## Search over biaxial strain in the (0001) plane for a set minimum direct gap of LiNbS3 (R3c)

Question: at which biaxial strain in the (0001) plane does the minimum direct gap of LiNbS3 (R3c) reach 1.192 eV, within 0.007 eV? Calculations with r2SCAN in the unnamed code are used to find out. We can set up runs at -4.5, -3, -1.5 and 0 % and at no other setting.

The first setting tried is -1.5 %, which gives 1.239 eV. Too high so far, and one run does not show which way to go. A second run at -3 % gives 1.192 eV. That is within the tolerance of the target, so the search stops here.